I tried to determine the biaxial strain in the (001) plane at which LiInO (P4/mmm) reaches a Fermi velocity of 7.66 ×10⁵ m/s, allowing a deviation of 0.02 ×10⁵ m/s. All runs were done with LDA+SOC in FLEUR. Before these calculations, I had relaxed the crystal structures with PBEsol. My calculations are limited to the settings -2.25, -1.5, -0.75 and 0 %.

I started at 0 % and got 7.33 ×10⁵ m/s. The starting setting was already at the limit of the range, and the value was too low, so only one direction was left to search. The run with -0.75 % gave 7.43 ×10⁵ m/s. From a linear estimate based on the last two runs, the target should be at about -2.48 %. I ran the closest available setting, -2.25 %, and got 7.67 ×10⁵ m/s. The result is within the tolerance, which ended the search after three runs.